At which strain along [001] under uniaxial stress does the band gap of Si5GeN8 (Pm) reach 4.062 eV, within 0.010 eV? Calculations with GFN1-xTB in tblite answer this. Runs could be performed at -2.25, -1.5, -0.75 and 0 % and at no other settings.

At 0 %, the first run yields 3.914 eV.

With the first run placed at the extreme end of the range and its result too low, the search could only move in one direction. -1.5 % was therefore tried next, giving 4.059 eV. That result is within the tolerance, and no further runs were needed.